**Finding the biaxial strain in its plane at which ZrTiS6 (single layer) has the desired band gap**

At what biaxial strain in its plane does the band gap of ZrTiS6 (single layer) reach 0.70 eV, within 0.01 eV? This is determined by calculations with PBEsol in Quantum ESPRESSO. The runs are restricted to the settings 0, +1.5, +3 and +4.5 %. Intermediate values cannot be computed.

The initial run at 0 % gives a value of 0.52 eV. Since the first run was made at an extreme setting and returned a value that was too low, the search can continue in one direction only. The next run used +3 % and gave 0.65 eV.

From a straight line through the last two points, about +4.2 % is expected to meet the target. The nearest setting is +4.5 %, and it gives 0.70 eV. This is within the tolerance, and the search ends here.